# Which of the crystals of space group Fm-3m reaches a chosen formation energy

Using PET-MAD-S 1.6 in UPET, we calculate the formation energy of 11 crystals of space group Fm-3m one after the other until one reaches −4.1594 eV/atom within 0.0600 eV/atom.

The following table gives, for every candidate, the mean nearest-neighbour distance known from earlier calculations.

```
candidate	mean nearest-neighbour distance (Å)
Na2ScAuF6	2.2591
Cs2CuPdF6	2.2901
Rb2AgPdF6	2.2808
Cs2GeF6	2.1179
Li3Au	2.7098
K6CdCl8	2.9068
Rb2KInF6	2.3456
Rb2InAgCl6	2.7714
CaZrF6	2.0451
Cs2NaLaCl6	2.9602
Cs2YCuCl6	2.7920
```

Earlier results for crystals of space group Fm-3m show that those with a larger mean nearest-neighbour distance mostly have a higher formation energy. This guides the choice of candidates. For Cs2YCuCl6, our first candidate, the calculation yields −2.1398 eV/atom. Since the result exceeds the target, the next candidate has a smaller mean nearest-neighbour distance. We take CaZrF6 (2.0451 Å) and find −4.1274 eV/atom. This is the crystal the search looks for, and the search ends after two runs.